Using PBEsol in VASP 6.6.1, we calculate the density of MnNi2Pt (Pmm2) at several values of the biaxial strain in the (001) plane until it reaches 12.68 g/cm³, within 0.03 g/cm³. Here the available settings are -2, -1, 0, +1 and +2 %, and results exist for no others.

A first calculation at -1 % yields 12.55 g/cm³. We know that stretching a crystal usually lowers its density. With the value so far too low, this tells us to continue with -2 %, and that run yields 12.69 g/cm³.

This is within the tolerance, so the search ends here after two runs. By interpolation between the runs, the exact target of 12.68 g/cm³ corresponds to about -1.93 %.